The target is a lattice parameter a of 3.821 Å for Ru2W3Mo (Amm2), with a tolerance of 0.006 Å, and the setting to be varied is the pressure. The calculations are done with PBEsol in SIESTA 5.4.2. Runs can be carried out only at 0, 4, 8 and 16 GPa, so the answer has to be found among these settings.

The search begins at 0 GPa, where the result is 3.863 Å. Pressure usually shortens the lattice parameters, as is known from physics. With the current value too high, this fixes the side on which the next setting lies, and 8 GPa was therefore run. Its result was 3.832 Å.

This moved towards the target without reaching it. Continuing in the same direction, a run at 16 GPa gives 3.803 Å. No available setting meets the target. The neighbouring settings 8 GPa and 16 GPa give results on either side of 3.821 Å, but both lie outside the tolerance. Of the two, 8 GPa comes closer, with 3.832 Å, and a linear interpolation between them places the target at about 11.0 GPa.

Each of the runs mentioned above is listed in the table that follows, in the order of calculation.

| pressure (GPa) | a (Å) |
|---|---|
| 0 | 3.863 |
| 8 | 3.832 |
| 16 | 3.803 |